### Selecting from crystals that contain phosphorus by c-axis lattice thermal conductivity at 300 K

Target: a c-axis lattice thermal conductivity at 300 K of 85.2 W/(m K) ± 3.0 W/(m K), sought among 10 crystals that contain phosphorus. Each candidate is a separate PET-OMat-S calculation in UPET 0.3.1. For each candidate, the Debye temperature is already known from earlier calculations and is given here.

\begin{tabular}{lrr}
\hline
candidate & structure & elastic Debye temperature (K) \\
\hline
Al3AsP2 & P-4m2 & 472.25 \\
CaMg2AsP & P3m1 & 422.93 \\
B5SbAs3P & R3m & 631.73 \\
GaIn2P3 & I-4m2 & 322.74 \\
Al2In3P5 & I-4m2 & 357.77 \\
B2PN & P-4m2 & 1249.94 \\
Al2InAsP2 & P3m1 & 373.94 \\
In3SbP2 & I-4m2 & 236.55 \\
Ca2PCl & R-3m & 325.20 \\
Al2SbP & P-4m2 & 362.62 \\
\hline
\end{tabular}

Earlier work on crystals that contain phosphorus suggests that their Debye temperatures and c-axis lattice thermal conductivities at 300 K mostly rise together, a higher Debye temperature going with a higher c-axis lattice thermal conductivity at 300 K. That guided the selection here.

In3SbP2 is calculated first and gives 8.0 W/(m K). As the result falls short of the target, the next candidate has a higher Debye temperature. B2PN (1249.94 K) yields 84.9 W/(m K). As this is close enough to the target of 85.2 W/(m K), no further crystals were examined.